The question is which biaxial strain in the (001) plane brings the volume per atom of InCuSe2 (I-42d) to 24.29 Å³, within 0.03 Å³. It is answered by r2SCAN calculations carried out with the unnamed code. Runs are available at -1.5, -0.75, 0, +0.75 and +1.5 % and at no intermediate or further settings.

The first calculation is done at +0.75 % and gives 24.69 Å³. The result so far is too high. Since stretching a crystal usually gives it more volume, the next run used −0.75 %, which gave 24.43 Å³.

A linear estimate from the last two results gives about −1.56 %. The closest setting that can be used is −1.5 %, and it gives 24.29 Å³. This meets the target within the tolerance. The search stops here, with three runs made in total.